The question is which of 14 crystals that contain tantalum reaches a band gap of 2.939 eV, within 0.100 eV. I compute the candidates one by one with mBJ in VASP. I used structures that had been relaxed beforehand with r2SCAN.

The mean atomic mass of each candidate is already known and is listed below.

| candidate | mean atomic mass (u) |
|---|---|
| ScTa2AlO8 (P1) | 47 |
| LuTaO4 (P-4m2) | 70 |
| Sr2ScTaO6 (P4/mmm) | 50 |
| TaAgN2 (R-3m) | 79 |
| Li4Ta3NbO12 (R3) | 43 |
| Y3Sc3Ta2O14 (C2) | 45 |
| LiTa2AgO6 (R3) | 57 |
| YTaO4 (P-4m2) | 56 |
| YTaNbAlO8 (P2) | 43 |
| Y2TaNbO8 (C2) | 48 |
| Ca2ScTaO6 (P4/mmm) | 40 |
| ScTaPb2O6 (P4/mmm) | 74 |
| TaNbAs2 (Imm2) | 106 |
| ScTaO4 (I4_1/a) | 48 |

Among crystals that contain tantalum, those with a higher mean atomic mass have mostly shown a smaller band gap in earlier results. I relied on this when selecting candidates. Starting with Li4Ta3NbO12, I obtain a band gap of 4.555 eV. Too high, so next comes LuTaO4 with a higher mean atomic mass of 70 u, giving 4.053 eV. That is too high, so I take a crystal with a higher mean atomic mass next: TaAgN2, with 79 u. It gives 1.621 eV. The last two results, joined by a straight line, suggest a mean atomic mass of about 74 u. I take ScTaPb2O6 (74 u) as the nearest candidate left and get 3.008 eV. With this result, the search is complete. This is the crystal I was after.